At which biaxial strain in the (001) plane does the mean nearest-neighbour distance of GeSnSe3S (Pm) reach 2.5958 Å, within 0.0010 Å? This is answered here by calculations with PET-MAD-S 1.6+D3(BJ) in UPET 0.3.1. For reference, the available settings are 0, +0.8, +1.6 and +2.4 %, and no others.

Starting at 0 %, the calculation gives 2.5723 Å. It is known that stretching a crystal usually moves its atoms apart. With the current value too low, the next setting to try is +0.8 %, which yields 2.5806 Å.

A straight line through the last two runs reaches the target at about +2.27 %. The nearest available setting is +2.4 %, which gives 2.5964 Å. The value is now close enough to 2.5958 Å, and the search ends after three runs.

Each run mentioned above is listed here, from first to last.

| strain (%) | mean nearest-neighbour distance (Å) |
|---|---|
| 0 | 2.5723 |
| 0.8 | 2.5806 |
| 2.4 | 2.5964 |